Among 11 crystals of space group Fmmm, find one with a density of 7.60 g/cm³ (tolerance 0.40 g/cm³). Calculations: PBEsol in VASP 6.6.1, one candidate per run.

Each candidate's mean atomic mass is known in advance:

```
candidate,mean atomic mass (u)
Fe4Co,56
ReMo2,126
W3Mo2,149
LaTaN2O,73
BaAl4,49
TiTaN2O,55
Zn,65
Y2Sc4AlGaN8,35
CaCu2Si2,45
AlW2,132
Ta2Ag,157
```

For crystals of space group Fmmm, previous calculations show mean atomic mass and density mostly rising together: a higher mean atomic mass, a higher density. The choice follows from that.

First candidate BaAl4, result 3.55 g/cm³. As the value fell short of the target, LaTaN2O, whose mean atomic mass is higher at 73 u, was calculated next and gave 9.35 g/cm³. By a linear estimate the target needs a mean atomic mass of about 66 u. I ran Zn (65 u), the nearest remaining, and got 7.44 g/cm³. That is the one, so no further candidates need to be checked.